### Screening crystals that contain zirconium for a target maximum zone-centre phonon frequency without LO shift

The task in this entry is to find, among 8 crystals that contain zirconium, one whose maximum zone-centre phonon frequency without LO shift is 630.21 cm⁻¹ within 10.00 cm⁻¹. Each candidate is calculated separately with PET-MAD-S 1.6 in UPET. For each candidate, the table gives its bulk modulus from earlier calculations.

| candidate | structure | bulk modulus (GPa) |
|---|---|---|
| ZrAl4Cu | Cmme | 90 |
| Zr2Mo3N5 | P-6m2 | 248 |
| ZrHfB2 | Pmc2_1 | 156 |
| Zr2Hf2PC3 | R-3m | 190 |
| ZrSi4GeN8 | R3m | 254 |
| Zr4Hf3N7 | Immm | 214 |
| ZrTiV2Si4 | Pmmm | 135 |
| Zr2CN | P4/mmm | 212 |

The choice is guided by a trend seen earlier for crystals that contain zirconium. Where the bulk modulus is higher, the maximum zone-centre phonon frequency without LO shift is mostly higher as well.

A first calculation, for Zr2CN, gives a maximum zone-centre phonon frequency without LO shift of 476.18 cm⁻¹. The result stays under the target, so the next candidate should have a higher bulk modulus. For ZrSi4GeN8, with 254 GPa, I get 940.74 cm⁻¹. From the last two results, a straight line points to a bulk modulus of about 226 GPa. I take Zr4Hf3N7, whose bulk modulus of 214 GPa is the closest remaining, and get 504.21 cm⁻¹. That is too low, so I turn to a crystal with a higher bulk modulus: Zr2Mo3N5, whose bulk modulus is 248 GPa. It gives 604.16 cm⁻¹. The search ends without a match. From the results so far and the rule that guided the search, the wanted crystal should have a bulk modulus between 248 GPa and 254 GPa, but none of the untried candidates falls in that range. The closest result was that of Zr2Mo3N5, at 604.16 cm⁻¹.